### Looking for a target change in volume per atom among tantalum-doped crystals that contain oxygen

Which of these 8 tantalum-doped crystals that contain oxygen reaches a change in volume per atom of 0.71 % (within 0.06 %)? We check one candidate after another with PET-OMAD-S calculations in UPET. The table below lists the distance to the site's neighbours for each candidate, as found in earlier calculations.

```json
[
  {"candidate": "Ba2Nb5O9", "crystal structure": "P4/mmm", "defect": "Ta-doped, cell of 32 atoms", "mean distance to neighbours (Å)": 2.07},
  {"candidate": "HfWO4", "crystal structure": "Cmmm", "defect": "Ta-doped, cell of 24 atoms", "mean distance to neighbours (Å)": 2.02},
  {"candidate": "ReW2O9", "crystal structure": "Cmmm", "defect": "Ta-doped, cell of 24 atoms", "mean distance to neighbours (Å)": 1.96},
  {"candidate": "BaZrO3", "crystal structure": "cubic perovskite", "defect": "Ta-doped, cell of 35 atoms", "mean distance to neighbours (Å)": 2.01},
  {"candidate": "HfWO5", "crystal structure": "Pmma", "defect": "Ta-doped, cell of 28 atoms", "mean distance to neighbours (Å)": 1.96},
  {"candidate": "IrO2", "crystal structure": "P4_2/mnm", "defect": "Ta-doped, cell of 24 atoms", "mean distance to neighbours (Å)": 1.98},
  {"candidate": "IrWO4", "crystal structure": "Cmmm", "defect": "Ta-doped, cell of 24 atoms", "mean distance to neighbours (Å)": 2.00},
  {"candidate": "Li2PtOsO6", "crystal structure": "R-3", "defect": "Ta-doped, cell of 40 atoms", "mean distance to neighbours (Å)": 1.96}
]
```

In earlier results for tantalum-doped crystals that contain oxygen, the crystals with a smaller change in volume per atom were mostly the ones with a larger distance to the site's neighbours, so we use the distance to the site's neighbours to guide the search.

The first candidate is Ta-doped IrO2, and its change in volume per atom comes out as 1.77 %.

That is too high. The next candidate, Ta-doped HfWO4, has a larger distance to the site's neighbours (2.02 Å) and gives 0.74 %.

This crystal meets the target of 0.71 % within the tolerance, and the search ends.